A crystal with the wanted ionisation energy, picked from films that contain magnesium

Which of these 11 films that contain magnesium has an ionisation energy of 5.8 eV, give or take 0.1 eV? We work through them one by one with PBE runs in CP2K. The crystal structures were relaxed beforehand with r2SCAN. For a start, here is the band gap of each candidate from earlier calculations.

```
candidate        crystal structure    film  band gap (eV)
MgCdHg3S5(100)                Imm2   4.1 Å          1.615
Mg4Zn3O7(100)                 C2/m   9.5 Å          1.608
KMgBi(100)                  P4/nmm   4.9 Å          0.775
LiMgAs(110)           half-Heusler  11.0 Å          1.423
MgSe(110)              zinc blende   4.2 Å          3.120
MgCdS2(11-20)                 R-3m  11.4 Å          0.807
MgSiN2(11-20)                 R-3m   4.2 Å          0.438
MgTiO3(001)                   C2/m   6.4 Å          3.072
MgZnSe2(11-20)                P3m1  10.4 Å          2.291
MgC2(001)                   I4/mmm   8.4 Å          2.716
CaMg2Sb2(10-11)              P-3m1  14.2 Å          1.058
```

For films that contain magnesium, past results show band gap and ionisation energy mostly rising together: a larger band gap, a higher ionisation energy. That steers the search.

First candidate: MgSe(110), with an ionisation energy of 6.6 eV. The last result is above the target, so the search moves to a smaller band gap. MgC2(001), with 2.716 eV, gives 7.0 eV. Not what the rule of thumb predicted: MgC2(001) is further off. Band gap isn't everything here. On to the next. Since the value exceeds the target, the next candidate is MgCdHg3S5(100), whose band gap is smaller at 1.615 eV. Its result is 5.8 eV. This is the crystal we were looking for, found after three runs.